The aim is to locate the pressure for which the lattice parameter a of H12C20S (P-1) comes to 7.185 Å within 0.020 Å, using rVV10 in the unnamed plane-wave code. Keep in mind that the available settings are limited to 0, 1, 2 and 3 GPa.

The first run, at 0 GPa, gives 7.326 Å. The value so far is too high, and since pressure usually shortens the lattice parameters, the next setting to try is 1 GPa, which gives 7.174 Å.

That is within the tolerance of the target, so the search stops here. For exactly 7.185 Å, the interpolation between runs points to roughly 0.93 GPa.